We have 12 crystals of space group I4/mmm that contain nitrogen and want one whose mean nearest-neighbour distance is 2.2425 Å, give or take 0.0060 Å. The mean nearest-neighbour distance is calculated with UPET 0.3.1 at the PET-MAD-S 1.6 level, one crystal at a time.

The mean atomic mass is already known for all the candidates. It is listed below.

| candidate | mean atomic mass (u) |
|---|---|
| Ti2MoCN2 | 38.62 |
| Sc3GaN4 | 32.58 |
| Ti4CN2 | 33.07 |
| Hf3TiN4 | 79.92 |
| Sc3BN4 | 25.21 |
| Hf4NbN5 | 87.69 |
| Hf4TaN5 | 96.49 |
| Hf4CN2 | 107.71 |
| Sc3AlN4 | 27.23 |
| Ti2Nb2C3N | 41.45 |
| ZrV3N4 | 37.51 |
| Sc3InN4 | 38.21 |

We can use earlier results for crystals of space group I4/mmm that contain nitrogen here: those with a higher mean atomic mass mostly have a larger mean nearest-neighbour distance, so this guides the choice. The first candidate is ZrV3N4. Its mean nearest-neighbour distance comes out as 2.0830 Å. That falls short of the target, so we choose a candidate with a higher mean atomic mass, namely Hf4NbN5 at 87.69 u. The calculation gives 2.2281 Å. A straight line through the last two results puts the target at a mean atomic mass of about 92.67 u. Of the crystals left, Hf4TaN5 comes nearest, with 96.49 u, and it gives 2.2296 Å. Since the value is too low, we look for a higher mean atomic mass. Hf4CN2 has 107.71 u, and its result is 2.2439 Å. This is close enough, so this crystal is our answer after four runs.